Calculations with PBEsol, run in the unnamed plane-wave code, are used here to find which of 11 crystals with the Heusler structure that contain iron has an elastic constant C44 of 181.58 GPa, within a tolerance of 2.00 GPa, testing one candidate at a time.

Here is the mean nearest-neighbour distance for each candidate, as found in earlier calculations.

```
candidate  mean nearest-neighbour distance (Å)
GaFeCo2                                 2.4407
FeCo2Pb                                 2.6033
MnAlFe2                                 2.4249
AlFe2Mo                                 2.5033
TaFeRu2                                 2.6432
FeCo2Ge                                 2.4464
ZnFeCo2                                 2.4286
InFeCo2                                 2.5478
Al2FeRh                                 2.5204
V2FeW                                   2.5506
FeRu2Sn                                 2.6623
```

Among crystals with the Heusler structure that contain iron, a larger mean nearest-neighbour distance has mostly gone together with a lower elastic constant C44 in earlier results, and the search makes use of this.

The first candidate is Al2FeRh, whose elastic constant C44 comes out at 130.24 GPa. This is too low, so the next candidate should have a smaller mean nearest-neighbour distance: MnAlFe2, with 2.4249 Å. It gives 181.64 GPa. That result lies within the tolerance, which makes this crystal the one being sought. The search ends after two runs.